### Matching a set work function within films with (001) faces that contain silicon

We look among 13 films with (001) faces that contain silicon for one whose work function is 4.080 eV, to within 0.020 eV. Each candidate is calculated separately with PBE in VASP.

Here is the mean nearest-neighbour distance of each candidate, known from earlier calculations:

| candidate | crystal structure | film | mean nearest-neighbour distance (Å) |
|---|---|---|---|
| PdSi(001) | P4/nmm | 20.1 Å | 2.46 |
| RhSi(001) | P2_13 | 7.1 Å | 2.44 |
| Ta3Si5Ge(001) | C2 | 19.9 Å | 2.57 |
| NiRuSiGe(001) | P2_1 | 9.5 Å | 2.37 |
| CoNiSiGe(001) | P2_1 | 13.8 Å | 2.34 |
| HfSi(001) | Pnma | 10.5 Å | 2.56 |
| HfTiSi4(001) | P2/c | 9.1 Å | 2.53 |
| WSiGe(001) | – | 8 Å, Ge at the surface | 2.64 |
| HfTaSi4(001) | – | 9 Å, Hf at the surface | 2.60 |
| ZrTa2Si6(001) | C222 | 6.7 Å | 2.59 |
| Ru2SiGe(001) | P2_1 | 9.7 Å | 2.41 |
| CoSi(001) | P2_13 | 6.6 Å | 2.31 |
| HfPtSi(001) | Pnma | 15.1 Å | 2.56 |

Earlier results for films with (001) faces that contain silicon show that those with a larger mean nearest-neighbour distance mostly have a smaller work function. That guides the choice here.

HfPtSi(001) first. Its work function is 4.144 eV. The result is above the target, so we move to a larger mean nearest-neighbour distance. ZrTa2Si6(001) has 2.59 Å and gives 4.079 eV. This crystal meets the condition, and the search ends here.